**The density of Ge2Sn3C (P3m1) and the biaxial strain in the (0001) plane needed to reach a given value**

For Ge2Sn3C (P3m1), we look for the biaxial strain in the (0001) plane that brings the density to 5.782 g/cm³, allowing a deviation of 0.020 g/cm³, and we do so by running optB88-vdW calculations in SIESTA. The calculations, however, can be carried out only at -3.6, -2.4, -1.2 and 0 %, so any answer has to come from among these settings.

At -3.6 %, the first calculation gives a value of 6.145 g/cm³. To correct a value that is too high, we use the fact that stretching a crystal usually lowers its density. It points to -2.4 % as the next setting, for which we find 6.019 g/cm³. By a linear estimate from the last two runs, the target should lie at about -0.1 %. The run at 0 %, the nearest setting available, gives 5.773 g/cm³. The run at 0 % gives 5.773 g/cm³, which meets the target, so we stop here after three runs.